I sought the biaxial strain in its plane at which the film height of VSnS4 (single layer) reaches 2.89 Å within 0.01 Å, using PBEsol calculations in the unnamed plane-wave code. Calculations can be carried out only at the following settings: -2, -1, 0, +1 and +2 %.

My first run used 0 % and gave a value of 2.86 Å. With the result below the target and no direction yet known, I tried +2 % next, which gave 2.80 Å.

The last two runs, joined by a straight line, point to about -1.0 %. At -1 %, the closest available setting, I obtained 2.90 Å. This is close enough to 2.89 Å to fall within the tolerance, so no further runs were needed.